The biaxial strain in the (100) plane at which the density of MgZnCl4 (C2/m) reaches 2.96 g/cm³, within 0.01 g/cm³, was determined from PBE+D3(BJ) calculations performed with VASP. The available settings are restricted to 0, +1.2, +2.4 and +3.6 %.

The first calculation, performed at +1.2 %, yielded 2.91 g/cm³.
The value obtained so far was too low. Since stretching a crystal usually lowers its density, the search moved to 0 %, which gave 2.96 g/cm³.
With this value, the target is reproduced within the tolerance, and the search was terminated.